Using MACE-MPA-0 in MACE, the volume per atom is calculated for one candidate after another, in order to find which of 13 crystals of two elements reaches 14.766 Å³ within 0.300 Å³. The mean atomic mass is known for every candidate and is given in the following table.

| candidate | mean atomic mass (u) |
|---|---|
| MoO2 (P4_2/mnm) | 42.6 |
| SnC7 (Cm) | 25.3 |
| VGe2 (P6_222) | 65.4 |
| Li2Si (R-3m) | 14.0 |
| Ge5Sn (Imm2) | 80.3 |
| P2C (Pa-3) | 24.7 |
| NiO (rock salt) | 37.3 |
| Fe5Co (Cmmm) | 56.4 |
| CoRu2 (P-62m) | 87.0 |
| NbAu (CsCl type) | 144.9 |
| In2O3 (Fdd2) | 55.5 |
| Ta2Sb (P6_3/mmc) | 161.2 |
| AlW3 (R-3m) | 144.6 |

The choice is guided by earlier results for crystals of two elements: where the mean atomic mass is higher, the volume per atom is mostly larger as well.

1. The search begins with SnC7. Its volume per atom is calculated to be 10.712 Å³.
2. The result lies below the target. The next choice is therefore Ge5Sn, whose mean atomic mass of 80.3 u is higher. Its result is 25.105 Å³.
3. The last two results suggest, by a linear estimate, a mean atomic mass of about 40.8 u. MoO2 is closest among those left, at 42.6 u. It yields 12.198 Å³.
4. The last two results, joined by a straight line, point to a mean atomic mass of about 50.1 u. The nearest candidate left is In2O3 (55.5 u), which gives 12.715 Å³.
5. To raise the result, the search moves to a higher mean atomic mass: VGe2, with 65.4 u, gives 14.639 Å³.

This lies within the tolerance, and the crystal is accordingly the one sought.